Setting the biaxial strain in the (001) plane for a given electronic permittivity of Cs2IBr (Heusler)

For Cs2IBr (Heusler), the biaxial strain in the (001) plane is to be found at which the electronic permittivity comes to 3.373, with a tolerance of 0.005. The runs are done with PBEsol in VASP 6.6.1. No settings other than -1.6, -0.8, 0, +0.8 and +1.6 % are accessible for the runs.

A first run at 0 % gives 3.317. The value is too low. Since the direction is not yet known, −0.8 % is tried next, and 3.345 is obtained. About −1.60 % is obtained as a linear estimate from the last two runs. −1.6 % is the nearest setting available, and 3.372 is found there. This result is accepted, as it falls within the tolerance of the target. The search required three runs.